Search of crystals that contain lutetium for a given longitudinal speed of sound

Which of 12 crystals that contain lutetium has a longitudinal speed of sound of 5.39 km/s, within 0.10 km/s? Candidates are calculated one by one with MACE-MPA-0 in MACE. Mean nearest-neighbour distance of the candidates, from earlier calculations:

```
candidate           mean nearest-neighbour distance (Å)
LuSc5Ta2O14 (C2)                                  2.033
Lu3YZr4Hf8 (P-6m2)                                3.172
Lu2ScAlO6 (P4/mmm)                                2.027
LaLuO3 (P6_3/mmc)                                 2.234
Lu2BiP (R-3m)                                     2.848
LuSiO (R-3m)                                      2.246
LuYAl2O6 (P-3m1)                                  1.940
LuYO3 (R3c)                                       2.201
Ba2LuNbO6 (Fm-3m)                                 2.237
Rb2LaLuS4 (C2/m)                                  2.904
LuYS3 (R32)                                       2.687
Lu2Ge2O7 (Fd-3m)                                  1.981
```

Among crystals that contain lutetium, earlier results link a larger mean nearest-neighbour distance to a lower longitudinal speed of sound in most cases. The search uses this to pick the next candidate.

Starting with LuYAl2O6, the longitudinal speed of sound comes out as 6.97 km/s.

Result too high. Next candidate LuSiO, mean nearest-neighbour distance 2.246 Å, larger than before. Result 5.68 km/s.

This is too high, so a crystal with a larger mean nearest-neighbour distance comes next: LuYS3, whose mean nearest-neighbour distance is 2.687 Å. It gives 4.66 km/s.

After three runs, the search stops here. The trend in the results and the search rule place the wanted mean nearest-neighbour distance between 2.246 Å and 2.687 Å, and no untried crystal has a value there. The nearest was LuSiO's, at 5.68 km/s.